The pressure that gives Au (fcc) a chosen mean nearest-neighbour distance

For Au (fcc), the mean nearest-neighbour distance depends on pressure. The aim is a value of 2.8386 Å, within 0.0020 Å. The calculations are done with EAM in LAMMPS. The settings at which a calculation may be performed are restricted to 0, 2, 4 and 8 GPa.

A first calculation at 0 GPa gives 2.8780 Å. So far the result was too high. It is known that pressure usually brings the atoms closer together. That pointed to 2 GPa as the next setting. The run gave 2.8675 Å. A linear estimate from the last two runs points to about 7.5 GPa. The run at 8 GPa is the nearest possible. Its value is 2.8384 Å. This is within the tolerance. The search ends here.